Finding a target minimum direct gap among crystals of space group I-4

The task is to find, among 13 crystals of space group I-4, a crystal whose minimum direct gap is 1.084 eV within 0.100 eV. I run PBE in GPAW 26.7.0 for one candidate after another.

From earlier calculations I already know the mean nearest-neighbour distance of every candidate:

```
candidate   mean nearest-neighbour distance (Å)
AlGaCu2Se4                                 2.44
KGe2BiP4                                   2.49
ScAlCdTe4                                  2.71
GeSnSe4                                    2.43
Ga2HgTe4                                   2.70
Ga2CdTe4                                   2.70
LaYNb2O8                                   1.96
HgAl2Se4                                   2.47
SrCaTiSnO6                                 2.10
Cu2SiPbSe4                                 2.45
BaSrZrHfO6                                 2.23
Ga2CdS4                                    2.36
LiIn2AgTe4                                 2.80
```

I choose the candidates using a trend from earlier results: among crystals of space group I-4, the minimum direct gap is mostly smaller where the mean nearest-neighbour distance is larger.

I begin the search with LaYNb2O8 and obtain 4.032 eV. Too high. The next candidate should have a larger mean nearest-neighbour distance, so I pick KGe2BiP4 (2.49 Å), which gives 0.511 eV. The last two results, joined by a straight line, point to a mean nearest-neighbour distance of about 2.40 Å. I pick GeSnSe4, the nearest remaining candidate with 2.43 Å, which gives 1.416 eV. By a straight line through the two latest results, the target should lie at a mean nearest-neighbour distance near 2.45 Å. The remaining crystal closest to this is Cu2SiPbSe4 (2.45 Å). Its result is 1.113 eV. This is the crystal I was after, which ends the search.